### Worked example: choosing from crystals of space group R3 by formation energy

We are given 11 crystals of space group R3 and wish to find one whose formation energy lies within 0.070 eV/atom of -1.190 eV/atom. The formation energy is computed for a single candidate at a time, with MACE-MPA-0 in MACE 0.3.16.

For each candidate the mean nearest-neighbour distance has been calculated before, and the values are listed in the table.

| candidate | mean nearest-neighbour distance (Å) |
|---|---|
| Co3PtSi4 | 2.350 |
| LaAl2BiO6 | 2.021 |
| RbLiBi2O6 | 2.186 |
| LiHgAs3O6 | 1.845 |
| ZnCdSi2O6 | 1.855 |
| Cr3FeSi4 | 2.313 |
| AlBi3O6 | 2.076 |
| Zn2SiSnO6 | 1.884 |
| GaIn3S6 | 2.513 |
| Si5Ge2PbC4 | 2.034 |
| Na3LiNb2Sb2O12 | 2.057 |

We are guided by earlier results for crystals of space group R3: within this group, a larger mean nearest-neighbour distance mostly goes with a higher formation energy.

Take Zn2SiSnO6 first. Its calculated formation energy is -1.909 eV/atom. The result is below the target. The next candidate should have a larger mean nearest-neighbour distance, and Na3LiNb2Sb2O12, at 2.057 Å, gives -2.156 eV/atom. Contrary to the rule of thumb, Na3LiNb2Sb2O12 takes us further from the target. Clearly the mean nearest-neighbour distance does not settle the matter alone, and we continue. To bring the value up, we move to Cr3FeSi4, whose mean nearest-neighbour distance of 2.313 Å is larger. Its result is -0.353 eV/atom. Drawing a straight line through the two most recent results, we expect the target near a mean nearest-neighbour distance of 2.194 Å. The closest remaining candidate is RbLiBi2O6, at 2.186 Å, which yields -1.213 eV/atom. This is the crystal we were looking for, so the search ends here.